Mg2Zn3O5 (Imm2): effective hole mass controlled by biaxial strain in the (010) plane

The aim was to find the biaxial strain in the (010) plane for which the effective hole mass of Mg2Zn3O5 (Imm2) equals 1.28 mₑ within 0.01 mₑ. All runs used PBEsol in VASP. Calculations are available only at the following settings: -3, -1.5, 0 and +1.5 %.

We began at 0 %, which yields 1.21 mₑ. This lies below the target. A second run at +1.5 %, needed to determine the direction of change, yields 1.19 mₑ. The previous change moved the value away from the target. A run on the opposite side, at -1.5 %, yields 1.24 mₑ. A straight line through the last two runs reaches the target at about -3.9 %. The nearest available setting, -3 %, gives 1.28 mₑ. This lies within the tolerance of the target value, and the search therefore stops here.